Target: mean nearest-neighbour distance of GaMo2C (P6_3/mmc) equal to 2.2397 Å (tolerance 0.0010 Å). Varied: shear strain between [1-100] and [11-20]. Method: PET-OMAD-S, UPET 0.3.1. The permitted settings are 0, +2.25, +4.5 and +6.75 %. No other values can be requested.

The first run, at 0 %, gives 2.2603 Å. Result of the first run, at an extreme setting: too high. Settings on one side are therefore excluded, and +4.5 % is run next. It gives 2.2461 Å. Fitting a straight line to the last two results puts the target near +6.5 %. The run at +6.75 %, the closest available setting, gives 2.2394 Å. That lies within the tolerance, so no further runs are made.